So, for TiNb2CN2 (P3m1), we're looking for the strain along [11-20] under uniaxial stress where the density comes out at 7.116 g/cm³, within 0.007 g/cm³. Each run is an r2SCAN calculation in VASP 6.6.1. Our options for the calculation are -2.4, -1.2, 0, +1.2 and +2.4 %. Any answer has to be one of these.

First we try 0 %, which gives 7.185 g/cm³. Here is the reasoning. The value is too high, and stretching a crystal usually lowers its density. Following that, we pick +2.4 % and get 7.120 g/cm³. That is within the tolerance, so we stop.